Screening crystals that contain bromine by their formation energy

This section shows how to search a set of 16 crystals that contain bromine for a formation energy of -1.357 eV/atom, within 0.060 eV/atom. The formation energy of each candidate is calculated in turn with PET-OMAD-S in UPET.

We start from earlier calculations, which provide the mean nearest-neighbour distance of each candidate. The following table summarizes them.

```
candidate	structure	mean nearest-neighbour distance (Å)
LiCuBr2	Pmn2_1	2.4391
Cu4IBr3	P-43m	2.4472
Ca2PBr	R-3m	2.8887
Rb2IBr	P4/mmm	3.5469
CsGeIBr2	P4/mmm	3.0042
Li4Br3Cl	Pm-3m	2.6689
Ag3SBr	R32	2.5266
Li2PdBr4	P4/mmm	2.5955
Tl2IBr	P4/mmm	3.3657
Cs2Tl2BrCl5	I4mm	2.8715
Mg2GePBr3	P4/mmm	2.7000
Na4IBr3	Pm-3m	3.0358
CsKIBr	P4mm	3.4305
RbNa3Br4	Pm-3m	3.1370
Cs2BrCl	P-3m1	3.5099
Sn2SbBr	P-6m2	3.0964
```

Within crystals that contain bromine, earlier results show that the formation energy is mostly lower when the mean nearest-neighbour distance is larger. This observation guides the choice that follows.

For the first run we choose Li2PdBr4, and obtain -1.016 eV/atom.

This is too high, so we next choose a crystal with a larger mean nearest-neighbour distance: Cs2Tl2BrCl5, whose mean nearest-neighbour distance is 2.8715 Å. It gives -1.332 eV/atom.

This crystal meets the target within the tolerance, which concludes the search.